Out of 10 crystals that contain phosphorus, I looked for one with a density of 5.42 g/cm³, within 0.08 g/cm³. Each candidate was calculated in turn using PET-OMat-S in UPET.

Below is a table of the candidates with their mean atomic mass, which is already known.

```
candidate     structure  mean atomic mass (u)
AlGa3Sb2P6           P1                    55
In4As2PN          P-42m                    82
In2B2AsPN2           Pm                    48
BP          zinc blende                    21
GaIn2SbP2          I4mm                    81
Al2GaAs2P            Cm                    51
In5AsP3N           Imm2                    76
Ga6As5P              Cm                    69
Ga5In3P8             Pm                    59
MgVP2          P6_3/mmc                    34
```

Earlier results for crystals that contain phosphorus show that those with a higher mean atomic mass mostly have a higher density, and this was used to guide the choice of candidates. For the first candidate, In5AsP3N, the density is 5.11 g/cm³. Since the result is too low, I moved to In4As2PN, whose mean atomic mass is higher at 82 u, and this gives 5.45 g/cm³. This is within the tolerance, so this crystal is the one that was being looked for.